Sought among 14 crystals that contain vanadium: a Young's modulus of 273 GPa, within 20 GPa. Candidates are calculated one at a time with PET-OMAD-S in UPET.

The formation energy of the candidates, from earlier calculations:

```json
[
  {"candidate": "HfVN2 (R-3m)", "formation energy (eV/atom)": -1.503},
  {"candidate": "Zr3VC2N2 (R3m)", "formation energy (eV/atom)": -1.274},
  {"candidate": "TaNb3V2N6 (P-62m)", "formation energy (eV/atom)": -1.330},
  {"candidate": "ZrVCN (R3m)", "formation energy (eV/atom)": -1.105},
  {"candidate": "NbVSi (P3m1)", "formation energy (eV/atom)": 0.034},
  {"candidate": "VSiGe (I4mm)", "formation energy (eV/atom)": -0.353},
  {"candidate": "Ta4VC5 (I4/mmm)", "formation energy (eV/atom)": -0.631},
  {"candidate": "Li3V3SeS5 (Cm)", "formation energy (eV/atom)": -1.150},
  {"candidate": "VPt (Pmma)", "formation energy (eV/atom)": -0.584},
  {"candidate": "VN (WC type)", "formation energy (eV/atom)": -1.414},
  {"candidate": "TiTaVC3 (I4mm)", "formation energy (eV/atom)": -0.725},
  {"candidate": "Zr3Hf2VN6 (P3m1)", "formation energy (eV/atom)": -1.754},
  {"candidate": "NbV2Si6 (C222)", "formation energy (eV/atom)": -0.595},
  {"candidate": "TaNb2V3N6 (Amm2)", "formation energy (eV/atom)": -1.280}
]
```

In earlier results for crystals that contain vanadium, formation energies and Young's moduli mostly move in opposite directions: a higher formation energy usually means a lower Young's modulus. This guides the choice.

For NbVSi, the first candidate, Young's modulus is 92 GPa. Since the target is undershot, the next candidate is Ta4VC5, whose formation energy is lower at −0.631 eV/atom, and it returns 419 GPa. A straight line through the last two results gives a formation energy of about −0.334 eV/atom. The nearest candidate left, VSiGe with −0.353 eV/atom, gives 277 GPa. Match found after three runs: this crystal meets 273 GPa within tolerance.